### Picking one of the crystals that contain phosphorus by its maximum zone-centre phonon frequency without LO shift

The question was which of 10 crystals that contain phosphorus had a maximum zone-centre phonon frequency without LO shift of 280 cm⁻¹, within 6 cm⁻¹. I calculated the maximum zone-centre phonon frequency without LO shift for one candidate at a time with PET-MAD-S 1.6 in UPET 0.3.1. I started from the bulk modulus values that earlier calculations had produced for the candidates:

```
candidate,structure,bulk modulus (GPa)
In4Sb3P,P-4m2,47.55
Ga3In3AsP5,P3m1,68.62
Zn2Pb2As3P,R3m,54.00
Ga5As2P2N,R3m,82.62
CsKCa2P2,Pmmm,27.00
Al7As6P,R3m,69.52
In3AsP2,Imm2,61.65
In5Sb3AsP,R3m,48.17
Al4Sb2AsP,Pm,60.32
AlGa3Bi3P,Cm,47.08
```

Earlier results for crystals that contain phosphorus showed that those with a higher bulk modulus mostly had a higher maximum zone-centre phonon frequency without LO shift, so I used that to guide the choice.

The first candidate was In5Sb3AsP, and its maximum zone-centre phonon frequency without LO shift came out as 301 cm⁻¹. That was too high, so I took a crystal with a lower bulk modulus next: AlGa3Bi3P, with a bulk modulus of 47.08 GPa. It gave 391 cm⁻¹. The step to AlGa3Bi3P led away from the target, against expectation, so the bulk modulus did not tell the whole story. The search continued. Since the value was too high, I went for CsKCa2P2, with a lower bulk modulus of 27.00 GPa. It came out at 283 cm⁻¹. That matched the target of 280 cm⁻¹ within the tolerance, which made this crystal the answer.